For a set of 9 films with (110) faces, a candidate with an ionisation energy of 6.0 eV, within 0.1 eV, was sought. The calculations were performed with GPAW and HSE06@PBE, one candidate at a time. The crystal structures had been relaxed beforehand with PBEsol. The following table lists the candidates together with their band gap, taken from earlier calculations.

<table>
<tr><th>candidate</th><th>crystal structure</th><th>film</th><th>band gap (eV)</th></tr>
<tr><td>GeS2(110)</td><td>I-42d</td><td>9.8 Å</td><td>3.099</td></tr>
<tr><td>InN(110)</td><td>–</td><td>11 Å, In at the surface</td><td>0.884</td></tr>
<tr><td>SiGeO4(110)</td><td>I4_1md</td><td>8.6 Å</td><td>4.874</td></tr>
<tr><td>GaAlN2(110)</td><td>P4/mmm</td><td>10.4 Å</td><td>1.843</td></tr>
<tr><td>Cd2SeS(110)</td><td>–</td><td>9 Å, S at the surface</td><td>2.194</td></tr>
<tr><td>KF(110)</td><td>rock salt</td><td>7.5 Å</td><td>6.664</td></tr>
<tr><td>BAs(110)</td><td>zinc blende</td><td>16.9 Å</td><td>1.034</td></tr>
<tr><td>BaO(110)</td><td>rock salt</td><td>7.8 Å</td><td>2.876</td></tr>
<tr><td>BP(110)</td><td>–</td><td>10 Å, P at the surface</td><td>1.291</td></tr>
</table>

The choice of the next candidate was based on earlier results for films with (110) faces, according to which a larger band gap is mostly accompanied by a higher ionisation energy.

The search was started with SiGeO4(110), giving 9.8 eV. This result is too high, so a crystal with a smaller band gap was chosen next: InN(110), whose band gap is 0.884 eV. It gave 5.9 eV. With 5.9 eV, InN(110) satisfies the target of 6.0 eV, and the search was concluded after two runs.